Selecting among crystals that contain aluminium by band gap

We look among 11 crystals that contain aluminium for one with a band gap of 1.555 eV, to within 0.100 eV. Each candidate is calculated separately with optB88-vdW in VASP 6.6.1. Keep in mind that the geometries come from an earlier relaxation with HSE06.

We already have the mean atomic mass for all candidates, as listed here.

```
candidate         mean atomic mass (u)
Al4CoAs4Se (R3m)                  54.6
CaAl4As4Se (R3m)                  52.7
ScAlGa2O6 (C2/m)                  30.7
Al3Si5N9O (Pbcm)                  20.2
Y2ScAlO6 (C2/m)                   34.6
MgAl4As4Se (R3m)                  51.1
ScAlIn2O6 (C2/m)                  39.8
ZnAl4As4Se (R3m)                  55.2
La2ScAlO6 (C2/m)                  44.6
Al4HgAs4Se (R3m)                  68.7
Lu2ScAlO6 (C2/m)                  51.8
```

In earlier results for crystals that contain aluminium, candidates with a higher mean atomic mass mostly showed a smaller band gap. That trend guides the selection here. The calculation for ScAlGa2O6, our first candidate, returns 1.958 eV. That is above the target, so the next candidate should have a higher mean atomic mass: Y2ScAlO6, whose mean atomic mass is 34.6 u. It gives 4.331 eV. Y2ScAlO6 went the wrong way, contrary to the rule of thumb. Clearly the mean atomic mass does not decide everything here, and we carry on. Since the value is too high, the next choice is ZnAl4As4Se, whose mean atomic mass of 55.2 u is higher. It yields 1.520 eV. This crystal falls within the tolerance of the target, so the search ends with it.